Among 10 crystals of space group P4/nmm, we looked for one with a shear modulus of 103 GPa, within 3 GPa. The shear modulus was calculated with SevenNet-0 in SevenNet 0.13.0, candidate by candidate.

Earlier calculations gave the formation energy of each candidate. The table lists them.

| candidate | formation energy (eV/atom) |
|---|---|
| ThSbS | −1.39 |
| BaSrHfSnO6 | −2.82 |
| ZrNbN2 | −1.35 |
| YScN2 | −1.80 |
| Hf2Cu3 | −0.14 |
| CoNiPt | 0.04 |
| ZrHfN2 | −1.75 |
| ThSbTe | −1.07 |
| MgHgBi | −0.11 |
| ThSbSe | −1.28 |

The choice followed earlier results for crystals of space group P4/nmm. In these, the shear modulus was mostly lower where the formation energy was higher.

The search began with ZrNbN2, which gave 72 GPa.

Too low. The next candidate needed a lower formation energy. ZrHfN2 had −1.75 eV/atom and gave 92 GPa.

From the last two results, a straight line pointed to a formation energy near −1.97 eV/atom. We took YScN2, whose formation energy was −1.80 eV/atom. It gave 101 GPa.

This crystal met the target of 103 GPa. The search ended.